### Matching the Fermi velocity of Ag3As (Pmm2) to a target by changing the biaxial strain in the (001) plane

The aim is to find the biaxial strain in the (001) plane at which Ag3As (Pmm2) has a Fermi velocity of 8.33 ×10⁵ m/s, to within 0.05 ×10⁵ m/s. Calculations use r2SCAN in VASP 6.6.1. Only the settings -2, -1, 0, +1 and +2 % can be used.

At 0 %, the first run gives 7.66 ×10⁵ m/s. The result falls short of the target. With one point the direction is unknown, so we try -2 %, which gives 8.34 ×10⁵ m/s. This is within the tolerance, so the search ends. The exact target of 8.33 ×10⁵ m/s lies at about -1.97 %, by interpolation between runs.